Looking for the biaxial strain in the (010) plane that gives AlGaO3 (C2/m) a minimum optical phonon frequency of 122.3 cm⁻¹ (within 0.4 cm⁻¹). Using PBE in the unnamed code. The available settings are 0, +1.2, +2.4 and +3.6 %. Nothing in between can be run.

At +1.2 % the value is 120.6 cm⁻¹. Too low. One run does not show which way to go. Second run at 0 %: 122.3 cm⁻¹. Close enough to 122.3 cm⁻¹. Search done after two runs.